Finding the pressure that gives Ti4AlSiC2 (Pm) its wanted lattice parameter a

This search asks at which pressure Ti4AlSiC2 (Pm) reaches a lattice parameter a of 4.57 Å, within 0.01 Å. VASP with PBEsol supplies the values. Only the settings 0, 5, 10, 15 and 20 GPa are available for a run, and the search stays within them.

A first run at 10 GPa returns 4.64 Å. So far the value is too high. We know that pressure usually shortens the lattice parameters. This points to 15 GPa as the next setting, and it yields 4.61 Å.

Drawing a straight line through the last two results, we expect the target at about 21.7 GPa. The closest setting we can use is 20 GPa, which yields 4.57 Å. The result falls within the tolerance, which completes the search.